### AlCl3 (single layer): choosing the biaxial strain in its plane to reach a target mean nearest-neighbour distance

The question here is at which biaxial strain in its plane the mean nearest-neighbour distance of AlCl3 (single layer) reaches 2.3312 Å, within 0.0010 Å. We answer it with r2SCAN calculations in VASP 6.6.1. The choice is limited to -2, -1, 0, +1 and +2 %. Runs at other settings are not possible.

Our starting point is 0 %, which gives 2.3233 Å.

The result so far is too low, and stretching a crystal usually moves its atoms apart. On that basis the search continues with +1 %, which returns 2.3307 Å. With this result inside the tolerance, the search is complete. It took two runs in total.